Using SIESTA 5.4.2 with PBEsol, several runs were made to find the share of Te replaced by S at which Bi2Te3 (single layer) has a lattice parameter a of 4.317 Å, allowing a difference of 0.020 Å. Calculations can only be carried out at the following settings: 0, 16.7, 50, 83.3 and 100 %.

Starting at 100 %, the calculated value is 4.021 Å. Since the first result was too low and it came from the setting at the very end of the range, the search had to move in the only direction left. This led to 50 %, which gave 4.194 Å. Drawing a straight line through the last two results puts the target at about 14 %. The closest available setting is 16.7 %, and there the value is 4.317 Å. The result is within the tolerance, so the search is complete after three runs.